Out of 15 crystals of space group P6_3mc, I wanted one whose band gap came to 1.53 eV within 0.10 eV. I ran HSE06@PBE calculations in GPAW, one candidate after another. Before these runs, the structures had already been relaxed with r2SCAN. The mean atomic mass of each candidate was already known and is listed below.

| candidate | mean atomic mass (u) |
|---|---|
| SrSnO3 | 50.87 |
| SiGe | 50.36 |
| Na6ZnSe4 | 47.20 |
| CdHClO | 41.22 |
| HfC | 95.25 |
| SrGeO3 | 41.65 |
| SrPbO3 | 68.56 |
| Na6ZnS4 | 30.14 |
| Na6ZnSe3S | 42.94 |
| CdZnS2 | 60.48 |
| LiZnSb | 64.69 |
| MgZn4O5 | 36.58 |
| MgZn2O3 | 33.84 |
| K6ZnSe4 | 55.99 |
| AlGaInAs3 | 72.72 |

For crystals of space group P6_3mc, a higher mean atomic mass had mostly gone with a smaller band gap in earlier results. I chose candidates with that in mind.

My first pick was Na6ZnS4, with a result of 3.22 eV. The result was above the target, so the next candidate needed a higher mean atomic mass. I chose K6ZnSe4 (55.99 u), which gave 2.55 eV. Since the value was too high, I went for SrPbO3, with a higher mean atomic mass of 68.56 u. It came out at 2.90 eV. The step to SrPbO3 led away from the target, against expectation, so the mean atomic mass did not tell the whole story. The search continued. Since the value was too high, I went for HfC, with a higher mean atomic mass of 95.25 u. It came out at 1.52 eV. The result was within the tolerance, so the search among the crystals ended here after four runs.